Which of the crystals that contain aluminium reaches a wanted maximum zone-centre phonon frequency without LO shift

Which of 14 crystals that contain aluminium has a maximum zone-centre phonon frequency without LO shift of 351 cm⁻¹, within 20 cm⁻¹? I calculate the maximum zone-centre phonon frequency without LO shift with r2SCAN in VASP 6.6.1, one candidate at a time. I list below the volume per atom of each candidate, as known from earlier calculations.

| candidate | structure | volume per atom (Å³) |
|---|---|---|
| SrAlSn | P-6m2 | 29.27 |
| Al4SeS3 | Pm | 23.95 |
| Al2AsN | P4/mmm | 13.51 |
| Al2GaP3 | P3m1 | 20.41 |
| Al4P3N | P-43m | 17.37 |
| AlB3P4 | Amm2 | 13.86 |
| Al2Au | antifluorite | 18.04 |
| AlBSb2 | R3m | 23.83 |
| NbAlO4 | Cmmm | 10.30 |
| HfAlPd | half-Heusler | 19.59 |
| TiAl3 | I4/mmm | 15.62 |
| RbAlC2O6 | R-3 | 12.18 |
| TiAl | P4/mmm | 16.05 |
| Al2Ga2Sb3As | R3m | 27.51 |

My choice was guided by earlier results for crystals that contain aluminium. In these, a larger volume per atom mostly comes with a lower maximum zone-centre phonon frequency without LO shift. My first calculation is for Al2AsN and gives 499 cm⁻¹. Since the value is above the target, I choose TiAl3, whose volume per atom is larger at 15.62 Å³. Its result is 362 cm⁻¹. TiAl3 meets the target with 362 cm⁻¹, after two runs.